At which biaxial strain in the (001) plane does the minimum direct gap of GaAgTeSe (Cc) reach 0.274 eV, within 0.005 eV? Calculations with PBEsol in VASP 6.6.1 answer this. Runs are available only at -2.4, -1.2, 0, +1.2 and +2.4 %.

A first calculation at 0 % yields 0.223 eV. That is too low, and one run does not show which way to go, so a second run follows at +1.2 %. It gives 0.200 eV.

From a straight line through the last two runs, the estimate is -2.7 %. The run at -2.4 %, nearest to it, gives 0.277 eV. That is within tolerance, so no further run is needed. The search took three runs.